Identifying a crystal with a prescribed Young's modulus among crystals that contain zinc

We searched among 9 crystals that contain zinc for one with a Young's modulus of 51.5 GPa, within 6.0 GPa, calculating the Young's modulus with SevenNet-0+D3(BJ) in SevenNet for one candidate at a time. Values of the mean nearest-neighbour distance for all candidates are available from earlier calculations and are listed below.

| candidate | mean nearest-neighbour distance (Å) |
|---|---|
| ZnCdSiGeO6 (R3) | 1.876 |
| MgZnCo4O8 (F-43m) | 1.929 |
| ZnBeCdTe3 (P3m1) | 2.562 |
| ZnIn2Se4 (Ama2) | 2.539 |
| MgZnCd2Se4 (P3m1) | 2.547 |
| Zn5SeS4 (Imm2) | 2.342 |
| Mg4ZnCdO6 (P-3m1) | 2.133 |
| MgZn2Cd3O6 (C2) | 2.051 |
| Mg10ZnCdO12 (P-1) | 2.100 |

For crystals that contain zinc, a larger mean nearest-neighbour distance has mostly been found alongside a lower Young's modulus in earlier results, which informed the order in which candidates were examined. The initial calculation, for MgZnCo4O8, gives 152.4 GPa. This is above the target, so we turned to a crystal with a larger mean nearest-neighbour distance, namely Zn5SeS4 (2.342 Å), which gives 75.9 GPa. A straight line through the last two results puts the target at a mean nearest-neighbour distance of about 2.474 Å. Of the candidates left, ZnIn2Se4 comes nearest, with 2.539 Å. It gives 38.4 GPa. The search does not yield a crystal with the desired properties. On the basis of the results already in hand and the rule that directed the choice of candidates, such a crystal would have a mean nearest-neighbour distance from 2.342 Å to 2.539 Å, but none of the untried candidates lies in this range. The nearest approach to it came from ZnIn2Se4, with 38.4 GPa.